**Progress on adjusting strain along [1-100] under uniaxial stress to bring the uniaxial stress of Si3Sb4 (P6_3/m) to a target value**

At which strain along [1-100] under uniaxial stress does Si3Sb4 (P6_3/m) reach a uniaxial stress of 1.082 GPa, within 0.100 GPa? We settle this with PBEsol calculations done in VASP. We can run the calculation at -3, -1.5, +1.5 and +3 %, but not at settings between these values.

A first run at +1.5 % yields 0.576 GPa.

Our current value was too low. Physics helps here: more stretching needs more tensile stress. That fixes the side of the next setting, +3 %, and the run there gave 1.082 GPa. That meets the target of 1.082 GPa within the tolerance, which ends the search after two runs.